# Finding the pressure that gives ZnSe2C2 (Pc) the wanted change in volume per atom

We seek the pressure at which ZnSe2C2 (Pc) attains a change in volume per atom of -10.52 % to within 0.40 %, determining it through PET-MAD-S 1.6 calculations in UPET. Because runs can be performed only at 2, 4, 6 and 8 GPa, the discussion that follows is confined to these settings.

The search begins at 6 GPa, where the result is -8.79 %. The result exceeds the target, but one run alone does not reveal which way to move, so a further calculation at 2 GPa follows and gives -3.48 %.

Drawing a straight line through the last two points suggests roughly 7.3 GPa, so the run is made at the nearest setting, 8 GPa, which yields -10.74 %. As this result falls within the tolerance around the target of -10.52 %, the search stopped at this point.